## Finding the strain along [0001] under uniaxial stress at which NbW2CN2 (P-6m2) reaches a given volume per atom

At which strain along [0001] under uniaxial stress does the volume per atom of NbW2CN2 (P-6m2) reach 10.46 Å³, within 0.01 Å³? PET-OMAD-S calculations in UPET answer this. Calculations are available only at the following settings: -2.4, -1.2, 0, +1.2 and +2.4 %.

The first run, at -1.2 %, gives 10.29 Å³.

The value so far is too low. Since stretching a crystal usually gives it more volume, the next run uses 0 %, which gives 10.35 Å³.

By a linear estimate, the target lies at about +2.2 %. The next run uses the nearest available setting, +2.4 %, and gives 10.47 Å³.

The target of 10.46 Å³ is thus met within the tolerance, and the search stops here.